Calculations with PBEsol in VASP 6.6.1 were used to find the strain along [001] under uniaxial stress that brings the volume per atom of TaNb4Ru5 (P2/m) to 15.54 Å³ within 0.01 Å³. Within this data set, the setting takes the values 0, +0.8, +1.6 and +2.4 % only.

Starting at 0 %, the calculation gives 15.47 Å³. It is known that stretching a crystal usually gives it more volume. As the value so far is too low, the next run used +1.6 % and yielded 15.54 Å³. The deviation from the target of 15.54 Å³ is within the tolerance, and the search ends after two runs.